# Finding the pressure that gives NiCu (P3m1) a set density

Target: a density of 9.95 g/cm³ for NiCu (P3m1), within 0.02 g/cm³. Calculations with LDA in CP2K 2026.2 search over pressure. Only the settings 0, 2, 4 and 8 GPa are available for runs.

The search starts at 0 GPa and gets 9.62 g/cm³.

It is known that pressure raises the density. With the current value too low, the next setting is 2 GPa, giving 9.71 g/cm³.

A linear estimate from the last two runs puts the target near 7.3 GPa. The closest setting, 8 GPa, yields 9.95 g/cm³.

The result lies within tolerance, and the search is complete after three runs.

Table of runs, in order of execution:

```
pressure (GPa)  density (g/cm³)
0                          9.62
2                          9.71
8                          9.95
```